We asked at which share of Sc replaced by Al the lattice parameter b of YSc5N6 (P2/m) reaches 3.216 Å, to within 0.010 Å, and answered this with PBEsol calculations in VASP 6.6.1. Only the settings 0, 20, 60, 80 and 100 % are accessible in these calculations.

We started at 100 %, which gives 2.980 Å.

Because the first run was made at an extreme setting and its value came out too low, the search can move in one direction only. With 60 %, the result is 3.083 Å.

Fitting a straight line to the last two points gives an estimate of about 8 %. The next run is at the nearest available setting, 0 %, and gives 3.212 Å.

The result falls within the tolerance, which completes the search after three runs.